Which of 15 crystals that contain iron has a net spin moment per atom outside the frozen 4f shells of 0.66 μB, within 0.06 μB? Candidates are calculated one by one, using PBE in VASP. The table below lists the volume per atom of every candidate, as obtained in earlier calculations.

| candidate | structure | volume per atom (Å³) |
|---|---|---|
| SmY2Fe2Co7 | R-3m | 14.9 |
| Er2Fe8Co13B6 | Fm-3m | 10.6 |
| SmFe2SiB | Cmcm | 14.2 |
| TmFe10Re2 | Immm | 13.0 |
| Dy4CdFe | F-43m | 25.2 |
| Er4Fe5Co3 | P-6m2 | 15.6 |
| HoFeCo3B | P6/mmm | 12.4 |
| TbFe4B | P6/mmm | 13.0 |
| Sm2Fe17C2 | C2/m | 12.8 |
| Er2Fe17C3 | R-3m | 12.1 |
| RbSmFe4As4 | P4/mmm | 19.0 |
| Ho2In12Fe7Ag4 | Cmmm | 20.7 |
| Er4Ga6FeNi6 | Im-3m | 16.6 |
| Tm3Fe4Ge4 | Immm | 16.9 |
| PrFeB4 | Pbam | 10.4 |

Earlier results for crystals that contain iron show that those with a larger volume per atom mostly have a smaller net spin moment per atom outside the frozen 4f shells. This guides the choice of candidates.

The first calculation, for Tm3Fe4Ge4, yields 0.00 μB. Next comes Er2Fe17C3, chosen for its smaller volume per atom of 12.1 Å³ because the last result was too low, and it yields 1.55 μB. The last two results, joined by a straight line, point to a volume per atom of about 14.9 Å³. SmY2Fe2Co7, with 14.9 Å³, is the closest remaining candidate and gives 1.06 μB. The straight line through the two latest results meets the target at a volume per atom of about 17.2 Å³. Among the remaining crystals Er4Ga6FeNi6, with 16.6 Å³, is closest, and its result is 0.20 μB. From the last two results, a linear estimate puts the target at a volume per atom of roughly 15.7 Å³. Among those left, Er4Fe5Co3 is nearest with 15.6 Å³. It yielded 0.98 μB. Outcome: no match found. The guiding rule, taken together with the results so far, places the volume per atom of the required crystal between 15.6 Å³ and 16.6 Å³. No untried candidate lies in that interval. Closest result recorded: Er4Fe5Co3, with 0.98 μB.